To determine which of 11 crystals of four elements has a minimum optical phonon frequency of 137 cm⁻¹ (tolerance 4 cm⁻¹), successive PET-OMat-S calculations were performed in UPET 0.3.1, one candidate at a time. Values of bulk modulus for each candidate, taken from earlier calculations, are listed below.

```
candidate,structure,bulk modulus (GPa)
FeCo2NiB2,Fmm2,244.86
MnZn2NiTe4,Pmm2,45.08
ZrSi5SnC5,P3,156.15
Fe2Ni2Pd5Si,P4/mmm,155.01
Sr2FeSO6,Fm-3m,136.03
CoIrSiGe,Pmm2,182.95
CaFeCoSb2,I-4m2,71.79
MgZnHg3Te5,Imm2,34.52
AlCuTeS,I2_12_12_1,60.43
Ti2AlW2C3,P3m1,209.31
Y2MgAu2Sn,P3m1,64.26
```

Earlier data for crystals of four elements suggest that the bulk modulus and the minimum optical phonon frequency vary together: where the bulk modulus is higher, the minimum optical phonon frequency is mostly higher as well. The choice of candidates followed this pattern.

Ti2AlW2C3 was calculated first, with a minimum optical phonon frequency of 43 cm⁻¹.

The result lies below the target. The next candidate, FeCo2NiB2, has a higher bulk modulus (244.86 GPa) and gave 134 cm⁻¹.

This crystal thus satisfies the target of 137 cm⁻¹ and concludes the search.